At which pressure does the mean nearest-neighbour distance of Sc3GaO6 (R-3) reach 2.00 Å, within 0.01 Å? MACE-MPA-0 calculations in MACE are used to find out. No settings other than 0, 3, 6 and 12 GPa can be run.

A first calculation at 0 GPa returns 2.05 Å. Because pressure usually brings the atoms closer together, a value that is too high points to 6 GPa as the next setting. That run gives 2.02 Å. A straight line through the two latest results crosses the target at roughly 10.0 GPa. With 12 GPa as the nearest available setting, the run gives 2.00 Å. With the result this close to 2.00 Å, within the tolerance, no further runs are needed. The search took three runs.